In3Ag3Bi2 (Pm): setting the density by pressure

The question is which pressure brings the density of In3Ag3Bi2 (Pm) to 9.05 g/cm³, within 0.05 g/cm³. Calculations with r2SCAN in VASP answer it. Runs are possible only at 0, 1.5, 3, 4.5 and 6 GPa.

Run one is at 4.5 GPa. It gives 9.83 g/cm³. So far the result is too high. Since pressure raises the density, the next setting is 1.5 GPa. It gave 9.40 g/cm³. A straight line through the last two results points to roughly -0.9 GPa. The next run uses 0 GPa, the nearest setting. It yields 9.08 g/cm³. This meets the target of 9.05 g/cm³ within the tolerance. The search stops after three runs.